The volume per atom of ZnBi2O6 (P4_2/mnm) as a function of biaxial strain in the (001) plane

For ZnBi2O6 (P4_2/mnm), we search for the biaxial strain in the (001) plane that gives a volume per atom of 13.986 Å³ within 0.030 Å³. The runs use PBE in VASP 6.6.1. Calculations are available only at 0, +1, +2 and +3 %.

The first run, at 0 %, gives 13.462 Å³. So far the value is too low. The next setting is +2 %, chosen because stretching a crystal usually gives it more volume. It gives 13.803 Å³. A linear estimate from the last two runs gives about +3.1 %. We run at +3 %, the closest setting, and obtain 13.988 Å³. The tolerance is met, and the search ends here.